## Finding the biaxial strain in the (0001) plane at which LiTi2BiO6 (R3) reaches a given strain normal to the plane

The task is to determine at which biaxial strain in the (0001) plane the strain normal to the plane of LiTi2BiO6 (R3) comes to −1.01 % within 0.10 %. Each run is a PBEsol calculation in the unnamed plane-wave code. Only the settings -2, -1, +1 and +2 % are open to calculation, so the search proceeds over this list alone.

Starting at −2 %, we find 1.28 %. At this stage the value is too high. It is known that a crystal that is stretched in a plane usually gets thinner across it, and so the setting +1 % should bring the value closer to the target. The run gives −0.54 %. A linear estimate from the last two points puts the target at roughly +1.8 %, so the next run is at +2 %, the nearest setting we can use. It yields −0.99 %. Since this is close enough to the target of −1.01 %, no further runs are needed.